# Finding a target volume per atom for GaIn3Se3S (P3m1) by varying the pressure

Using r2SCAN+D3(BJ) in the unnamed code, we calculate the volume per atom of GaIn3Se3S (P3m1) at several settings of the pressure, looking for the one that gives 24.917 Å³ within 0.100 Å³. Runs are available at 0, 1, 2 and 4 GPa and at no other settings.

To begin, we try 0 GPa. The result is 27.550 Å³. It helps to recall that pressure lowers the volume per atom. With the value too high, this points us toward 2 GPa, which gives 25.983 Å³. Drawing a straight line through the last two results, we expect the target near 3.4 GPa. We run at 4 GPa, the closest setting we can use, and get 24.939 Å³. This is within the tolerance of the target, so the search ends here after three runs.